Sought here is the pressure that gives CuGe3Te4 (Cmmm) a lattice parameter b of 11.3051 Å within 0.0200 Å. The values come from PBE in VASP 6.6.1. At settings other than 0, 2, 4, 6 and 8 GPa, no runs can be done.

With 0 GPa as the starting point, the value is 11.7422 Å. It is known that pressure usually shortens the lattice parameters. With the current value too high, that points to 4 GPa, and the run there gives 11.4868 Å.

Drawing a straight line through the last two points puts the target near 6.8 GPa, so 6 GPa comes next and gives 11.3844 Å. Following a straight line through the last two runs leads to about 7.5 GPa. At 8 GPa, nearest to that, the result is 11.2927 Å. The target of 11.3051 Å is met within the tolerance, and the search is complete after four runs.

Each run named in the text is listed here, earliest first.

```json
[
  {"pressure (GPa)": 0, "b (Å)": 11.7422},
  {"pressure (GPa)": 4, "b (Å)": 11.4868},
  {"pressure (GPa)": 6, "b (Å)": 11.3844},
  {"pressure (GPa)": 8, "b (Å)": 11.2927}
]
```